Search over 8 crystals of three elements for a maximum zone-centre phonon frequency without LO shift of 323.8 cm⁻¹, within 20.0 cm⁻¹. One PET-OMat-S calculation per candidate, run in UPET. Each candidate's volume per atom is already known from earlier calculations, as listed below.

| candidate | volume per atom (Å³) |
|---|---|
| VGe2Pb (P3m1) | 23.65 |
| GaCd6Bi (R-3m) | 25.08 |
| NiIrSi2 (Pmc2_1) | 13.32 |
| TiAlNi2 (Heusler) | 12.75 |
| TaRu3N4 (P-3m1) | 10.93 |
| AlNi2As (Pmn2_1) | 13.42 |
| ZrCdBi2 (R-3m) | 28.69 |
| Ti2AlN3 (C2/m) | 9.31 |

For crystals of three elements, earlier results link volume per atom and maximum zone-centre phonon frequency without LO shift: where the volume per atom is larger, the maximum zone-centre phonon frequency without LO shift is mostly lower. This sets the order of the search.

Run 1, GaCd6Bi: 110.5 cm⁻¹.

Too low, so a crystal with a smaller volume per atom is next: AlNi2As (volume per atom 13.42 Å³). It gives 337.6 cm⁻¹.

This crystal matches the target within the tolerance, which ends the search after two runs.